## Search over pressure for a target lattice parameter c in TaNbO4 (Cmmm)

The task is to find the pressure at which the lattice parameter c of TaNbO4 (Cmmm) reaches 2.8318 Å, within 0.0020 Å, using LDA calculations in VASP. The available settings were limited to 0, 4, 8 and 12 GPa.

Starting at 0 GPa, the calculation gives 2.8794 Å. It is known that pressure usually shortens the lattice parameters. With the current value too high, this points to 8 GPa, and the result there is 2.8463 Å. According to a straight line through the two latest runs, the target should be met near 11.5 GPa. The nearest setting, 12 GPa, gives 2.8315 Å. This is within the tolerance, and the search ends after three runs.